Among 9 crystals that contain rhodium, the one with a mean nearest-neighbour distance of 2.661 Å, within 0.010 Å, is sought. The mean nearest-neighbour distance is calculated for one candidate at a time, with PBEsol in GPAW.

For each candidate, the mean atomic mass is known in advance. The values are as follows.

```
candidate  structure  mean atomic mass (u)
TiAlCoRh        Pmmm                 59.17
AlRh            P3m1                 64.95
CuRh2O4       spinel                 47.62
RhRu5          P-6m2                101.38
NbV3Rh12       Im-3m                 92.54
Pt2Rh      CdI2 type                164.36
Al5Rh           Amm2                 39.64
Al6Co5Rh      P4/mmm                 46.62
La2In8Rh      P4/mmm                118.12
```

Earlier results for crystals that contain rhodium show that those with a higher mean atomic mass mostly have a larger mean nearest-neighbour distance. This is used to guide the choice.

For AlRh, taken first, a mean nearest-neighbour distance of 2.492 Å is found. The value is too low. The next candidate, NbV3Rh12, has a higher mean atomic mass (92.54 u). For it, 2.657 Å is obtained. The crystal sought has therefore been found.